## Identifying a crystal with a chosen maximum zone-centre phonon frequency without LO shift among crystals of four elements

Among 12 crystals of four elements, the aim is a maximum zone-centre phonon frequency without LO shift of 282.4 cm⁻¹ (tolerance 20.0 cm⁻¹). Candidates are calculated one by one using MACE-MPA-0 in MACE. Earlier calculations give the mean nearest-neighbour distance of each candidate:

```
candidate           mean nearest-neighbour distance (Å)
La6InCdC2 (P4/mmm)                                 2.80
ZrHfGe2O8 (I-4m2)                                  1.83
KCuHgI4 (P222)                                     2.80
Sr2CdGeO5 (Pmm2)                                   2.08
Mn2AlGaGe2 (P4mm)                                  2.49
Al2Ga4PN5 (P3m1)                                   1.97
YSc2In2N5 (R-3m)                                   2.33
ScTaPb2Se6 (Fm-3m)                                 2.75
KScTi2O6 (Pmm2)                                    1.97
Ba3HfSnO7 (I4mm)                                   2.26
ZrHfTiO6 (P3m1)                                    2.13
Ti3VCN3 (Amm2)                                     2.08
```

Guided by earlier results for crystals of four elements, in which the maximum zone-centre phonon frequency without LO shift is mostly lower where the mean nearest-neighbour distance is larger, the search proceeds accordingly.

1. For KCuHgI4, the first candidate, the maximum zone-centre phonon frequency without LO shift comes out as 122.8 cm⁻¹.
2. To raise the result, the search moves to a smaller mean nearest-neighbour distance with Mn2AlGaGe2 (2.49 Å), which gives 286.4 cm⁻¹.

The search concludes with this crystal, which matches the target.